## Selecting from crystals of four elements by effective hole mass

Among 8 crystals of four elements, a crystal with an effective hole mass of 0.864 mₑ, within 0.050 mₑ, was sought. Candidates were calculated one after another with PW91 in PySCF. The structures used here had previously been relaxed with PBE.

Before the search, the band gap of every candidate was available from earlier work, and these values were tabulated as follows.

\begin{tabular}{lrr}
\hline
candidate & structure & band gap (eV) \\
\hline
K4Ag2AsP & Amm2 & 1.241 \\
Cs2SnI3Cl3 & R3m & 0.921 \\
SiGePb2C4 & P3m1 & 0.582 \\
Cs2HfI3Cl3 & R3m & 2.635 \\
Cs2Sn2Br3Cl3 & P4mm & 0.647 \\
Cs3BiSbBr9 & P3m1 & 2.369 \\
Cs2Sn2Br3Cl3 & Pmmm & 0.571 \\
Al4SbAs2P & Pm & 0.719 \\
\hline
\end{tabular}

The choice was guided by earlier results for crystals of four elements, in which a larger band gap mostly went with a larger effective hole mass.

For the first candidate, Al4SbAs2P, the calculation gave an effective hole mass of 0.263 mₑ. Since the result was too low, the next candidate was chosen with a larger band gap. This was K4Ag2AsP (1.241 eV), which gave 1.784 mₑ. The last two results, joined by a straight line, pointed to a band gap of about 0.925 eV. The nearest remaining candidate, Cs2SnI3Cl3 with 0.921 eV, gave 0.880 mₑ. This crystal met the target within the tolerance, which concluded the search after three runs.